The task is to find the biaxial strain in the (100) plane at which La2Ga5In5Co (I-4m2) has an in-plane stress of −1.0 GPa, within 0.1 GPa, using r2SCAN in the unnamed code. Calculations are available only at the following settings: -1, -0.5, +0.5 and +1 %.

The first run, at +0.5 %, gives 0.4 GPa. It is known that more stretching needs more tensile stress. As the value is too high, the search moves to −0.5 % and obtains −0.4 GPa. The last two runs, joined by a straight line, meet the target at about −1.25 %. The run at −1 %, the nearest available, gives −1.0 GPa. That meets the target: at −1 % the value is −1.0 GPa, after three runs.